**Finding the biaxial strain in the (001) plane that gives CsPbI3 (P4/mbm) a chosen volume per atom**

This search concerns CsPbI3 (P4/mbm). We want its volume per atom to come to 47.0 Å³, within 0.2 Å³, by choosing the biaxial strain in the (001) plane. Each setting is calculated with PET-MAD-S 1.6 in UPET. The calculations can be done only at -4.5, -3, -1.5 and 0 %.

The first setting tried is 0 %. It yields 49.2 Å³. The last result was too high. The next step follows from the fact that stretching a crystal usually gives it more volume. We therefore try −3 %. The run gives 47.0 Å³. The result agrees with 47.0 Å³ within the tolerance. The search ends after two runs.